This section searches 9 crystals of space group Imma for one with a longitudinal speed of sound of 5.01 km/s, within 0.08 km/s, calculating one candidate at a time with r2SCAN in VASP. Earlier calculations give the following values of mean nearest-neighbour distance for the candidates.

```
candidate  mean nearest-neighbour distance (Å)
SrPbO3                                    2.24
Ca3SiS                                    2.78
BaPbO3                                    2.28
VRu                                       2.54
Cd2SnO4                                   2.12
MgAlGaO4                                  1.94
Sr3SiS                                    2.95
Ca3SiSe                                   2.85
SnSO                                      2.25
```

Earlier results for crystals of space group Imma show that those with a larger mean nearest-neighbour distance mostly have a lower longitudinal speed of sound. This guides the choice of candidates. A first calculation, for Cd2SnO4, yields a longitudinal speed of sound of 5.29 km/s. With the value above the target, SrPbO3 is tried next for its larger mean nearest-neighbour distance of 2.24 Å. The result is 4.94 km/s. The target of 5.01 km/s is met within the tolerance by this crystal, and no further candidates are needed.